The net spin moment per atom of CrSn2 (P6_422) depends on the thickness of a film with (0001) faces. We look for the thickness of a film with (0001) faces at which it equals 1.31 μB, within 0.01 μB. All runs use PBEsol in Quantum ESPRESSO. Runs are possible only at the settings 5, 7.4, 9.9 and 12.4 Å.

Step 1: run at 12.4 Å. The value is 1.01 μB. A first result below the target at the outermost setting leaves only one direction open. The search therefore turns to 7.4 Å and finds 1.10 μB. We are closer, but still short of the target. We push on to 5 Å and get 1.30 μB. This is within the tolerance. The search ends here.

The next table summarizes the runs described so far. They are listed in the order in which they were carried out.

```
thickness (Å)  net moment per atom (μB)
12.4                               1.01
7.4                                1.10
5                                  1.30
```